Using vdW-DF-cx in SIESTA, we look for the share of F replaced by Br that brings the lattice parameter a of NaF (rock salt) to 5.962 Å, within 0.060 Å. We're limited here, because the only settings available for a run are 0, 25, 50, 75 and 100 %.

The first run is at 25 %, and it comes out at 5.219 Å.
That's below the target. Since one run can't tell us the direction, we add a run at 75 %, which gives 5.809 Å.
The step was in the right direction but too small. At 100 %, further on, we get 6.001 Å.
That result is within the tolerance, and the search ends.
For exactly 5.962 Å, interpolation between the runs gives about 94.9 %.

Below, the runs we just went through are gathered into a single table, kept in the order they were done.

```
share replaced (%)  a (Å)
25                  5.219
75                  5.809
100                 6.001
```